Which of 14 crystals that contain niobium has an elastic constant C13 of 170.5 GPa, within 5.0 GPa? We calculate the elastic constant C13 for one candidate at a time, using PBEsol in VASP 6.6.1.

For each candidate, the formation energy is already known from earlier calculations. The table shows these values.

```
candidate,structure,formation energy (eV/atom)
CsKNb2O6,P4/mmm,-2.516
LiNbCl6,R-3,-1.432
Nb2W3,I4/mmm,-0.054
HfNbSi2,R-3m,-0.435
HfNbC,R3m,-0.610
Ta4NbC5,P-6m2,-0.239
Nb2Ge,CdI2 type,-0.027
NbCrC2,P4/mmm,-0.157
NbC,WC type,-0.213
LiNbO2,P6_3/mmc,-2.533
Hf3NbB8,P6/mmm,-1.020
NbSiAs,P4/nmm,-0.685
Nb2SiS,P6_3/mmc,-0.620
LaNbGe2O8,I-4m2,-2.335
```

Among crystals that contain niobium, a higher formation energy mostly goes with a higher elastic constant C13. This is known from earlier results. It guided my choice.

Our first candidate is LaNbGe2O8, with a calculated elastic constant C13 of 119.4 GPa. Since the result is too low, we look for a higher formation energy. LiNbCl6 has -1.432 eV/atom. Its result is 8.8 GPa. With LiNbCl6, we got further from the target. This does not fit the rule of thumb. The formation energy is only part of the story. The search continues. Since the result is too low, we look for a higher formation energy. Nb2W3 has -0.054 eV/atom. Its result is 171.2 GPa. This result is within the tolerance, so the search is over. This is the crystal we wanted.